Which of 10 films that contain tantalum has a density of states near the Fermi level of 1.2 states/eV per atom, within 0.1 states/eV per atom? We calculate the density of states near the Fermi level for one candidate at a time, with LDA in the unnamed plane-wave code. For each candidate, earlier calculations provide the mean nearest-neighbour distance. We list these values below.

```
candidate	crystal structure	film	mean nearest-neighbour distance (Å)
Ta5W7Mo2(100)	–	11 Å, Mo at the surface	2.66
TiTaSi2(010)	Cmmm	11.1 Å	2.55
TaNbN2(100)	Imm2	8.7 Å	2.13
TaW(100)	Cmmm	8.0 Å	2.65
Ta10Bi2As3P5(010)	–	8 Å, Bi at the surface	2.54
Ta3Nb2N5(10-10)	–	7 Å, Nb at the surface	2.06
Ti4Ta(10-10)	–	13 Å, Ta at the surface	2.66
Ta3V2N5(10-10)	–	7 Å, V at the surface	2.01
TaNbC2(11-20)	P-6m2	4.5 Å	2.08
Ta10Ge2As3P5(010)	–	8 Å, Ge at the surface	2.50
```

The choice follows a trend from earlier results for films that contain tantalum: a larger mean nearest-neighbour distance mostly comes with a higher density of states near the Fermi level.

1. We start with TaNbN2(100). The result is 0.5 states/eV per atom.
2. Too low. Ta5W7Mo2(100) has a larger mean nearest-neighbour distance, 2.66 Å. Its result is 1.2 states/eV per atom.

So this crystal is the one we want. The search ends.